The band gap of 11 crystals of three elements is calculated one candidate at a time, with HSEsol in the unnamed code, until one reaches 4.01 eV within 0.20 eV. The crystal structures had been relaxed with PBEsol before these calculations. Known mean atomic mass of the candidates:

\begin{tabular}{lr}
\hline
candidate & mean atomic mass (u) \\
\hline
Rb2OsBr6 (Fm-3m) & 93.40 \\
Cd2SeS (P4/mmm) & 83.96 \\
TiTa3N4 (P-6m2) & 80.84 \\
ScInO3 (R3c) & 41.55 \\
ZnAg2O4 (I4\_1/a) & 49.30 \\
Al2SbAs (P3m1) & 62.66 \\
ScGaO3 (R-3) & 32.54 \\
TaVSe5 (P2/m) & 89.54 \\
MgZn3O4 (R3m) & 35.56 \\
Mg3ZnO4 (P4/mmm) & 25.29 \\
MgZnO2 (P3m1) & 30.42 \\
\hline
\end{tabular}

For crystals of three elements, earlier results link a higher mean atomic mass to a smaller band gap in most cases. The choice follows this rule.

1. Starting with ZnAg2O4 gives a band gap of 2.18 eV.
2. The result lies below the target, so Mg3ZnO4 is tried next, as its mean atomic mass is lower (25.29 u). It gives 4.43 eV.
3. The last two results, joined by a straight line, suggest a mean atomic mass of about 29.77 u. The nearest candidate still available is MgZnO2 at 30.42 u. It gives 3.41 eV.

The three runs ended without a result for 4.01 eV. No untried candidate has a mean atomic mass between 25.29 u and 30.42 u, the range in which the results and the search rule place the wanted crystal. The closest was Mg3ZnO4, with 4.43 eV.